Which of 13 crystals of space group P-3m1 has a minimum direct gap of 6.526 eV, within 0.100 eV? We calculate the minimum direct gap one candidate at a time with PBE0@PBE in GPAW. Before these calculations, the structures were relaxed with PBE+D3(BJ). The mean atomic masses of all candidates are available beforehand and listed here:

```
candidate   mean atomic mass (u)
MoSeS                       69.0
Mg2H2O3                     14.1
Sn5Se2S8                    67.2
MgB2Cl8                     30.0
ZrSnSe4                     87.6
Sn2Se3S                     84.4
MgB2I8                      96.5
ZrMo2O8                     37.4
MgB2Br8                     62.3
ZrHfSe4                     97.6
WMoS4                       68.0
AlBN2                       16.5
GeSn3Se6S2                  80.6
```

Among crystals of space group P-3m1, a higher mean atomic mass has mostly gone with a smaller minimum direct gap in earlier results, and this guides which candidate we try. The first candidate is MoSeS, with a minimum direct gap of 2.741 eV. Because the result is too low, Mg2H2O3 is calculated next. Its mean atomic mass of 14.1 u is lower, and it yields 6.591 eV. This crystal meets the target, and the search ends after two runs.